## Biaxial strain in the (0001) plane as a route to a target volume per atom in NaNbO3 (R3m)

This search looks for the biaxial strain in the (0001) plane at which the volume per atom of NaNbO3 (R3m) equals 13.01 Å³, to within 0.02 Å³. All runs are done with PBE in Quantum ESPRESSO. A run can be set up at 0, +0.8, +1.6 and +2.4 %, but not at any other setting.

The first setting is +2.4 %, and it gives 13.16 Å³.
So far the result is too high. It is known that stretching a crystal usually gives it more volume. This points to +0.8 % as the next setting, which gives 12.90 Å³.
Drawing a straight line through the last two results puts the target near +1.48 %. The next run is at +1.6 %, the nearest setting available, and gives 13.02 Å³.
This is within the tolerance, and the search ends after three runs.

Below is a summary of all the runs, kept in the order in which they were done.

```
strain (%),volume per atom (Å³)
2.4,13.16
0.8,12.90
1.6,13.02
```